Finding the right biaxial strain in the (001) plane for a chosen band gap in Si2GeSnO8 (Pmmm)

The question here is which biaxial strain in the (001) plane brings the band gap of Si2GeSnO8 (Pmmm) to 4.81 eV, within 0.04 eV. We answer it with PBE0@PBE calculations in GPAW. Before these calculations, the structures had been relaxed with PBEsol. The possible settings are 0, +1, +2 and +3 %. Runs at other values are not an option.

The first run, at +2 %, gives 4.22 eV. That is too low, and a single run does not show which way to go, so the next run is at +3 %. It gives 3.93 eV. Drawing a straight line through the last two results puts the target near 0.0 %. We take 0 %, the closest setting on offer, and get 4.80 eV. With 4.80 eV at 0 %, the target is met after three runs.

All of the runs mentioned so far are collected below, in the order they were done.

| strain (%) | band gap (eV) |
|---|---|
| 2 | 4.22 |
| 3 | 3.93 |
| 0 | 4.80 |